Find the thickness of a film with (100) faces at which Zr4TiC5 (C2/m) has a surface energy of 3.550 J/m², within 0.001 J/m². The runs use PBE in Quantum ESPRESSO 7.5. The available settings are limited to 4.7, 9.5, 14.2 and 19 Å.

Run 1, at 14.2 Å, gives 3.552 J/m². One run above the target fixes no direction, so a second is made at 4.7 Å, giving 3.759 J/m². Moving this way made things worse. A run at 19 Å, on the other side, gives 3.550 J/m². This matches 3.550 J/m² within the tolerance, which ends the search.

For reference, all runs of this exercise are tabulated below in the order performed.

| thickness (Å) | surface energy (J/m²) |
|---|---|
| 14.2 | 3.552 |
| 4.7 | 3.759 |
| 19 | 3.550 |